## How to pick, from crystals that contain tellurium, a crystal with a chosen density

The task is to pick, from 10 crystals that contain tellurium, the one whose density is 5.64 g/cm³ within 0.07 g/cm³. We work through the candidates one by one, using PBE in the unnamed code. Here is the mean atomic mass of each candidate, known before the search begins.

```
candidate	mean atomic mass (u)
SnTe2 (rutile)	124.64
MgBe2Te3 (Cm)	70.85
BeCd2Te3 (P4/mmm)	102.77
MgCd3Te4 (P-4m2)	108.99
In2Te2O (P-3m1)	100.17
TeS2 (Pn-3m)	63.91
BaCaTe2 (R-3m)	108.15
WTe (P6/mmm)	155.72
TiCdTe3 (cubic perovskite)	108.62
Sn2Te (P-3m1)	121.67
```

Among crystals that contain tellurium, earlier results show that the density is mostly higher when the mean atomic mass is higher. This guides our choice of candidate.

1. To begin, we take BaCaTe2, which gives 4.73 g/cm³.
2. Too low. The next candidate should have a higher mean atomic mass, so we take Sn2Te, at 121.67 u, and get 5.50 g/cm³.
3. A linear estimate from the last two results suggests a mean atomic mass of about 124.13 u. Among the crystals still left, SnTe2 is nearest, at 124.64 u. Its result is 5.63 g/cm³.

This crystal matches the target closely enough, and the search is complete.